We searched for the pressure that brought the lattice parameter c of Si7Sn (R3) to 5.6428 Å, within 0.0080 Å, using PET-OMat-S calculations in UPET. Runs could be carried out only at 0, 1.5, 3, 4.5 and 6 GPa.

A first run was made at 0 GPa. It gave 5.7470 Å. The result was too high, and it is known that pressure usually shortens the lattice parameters. The search therefore moved to 3 GPa, which gave 5.6476 Å. That result was close enough to 5.6428 Å, so the search stopped after two runs.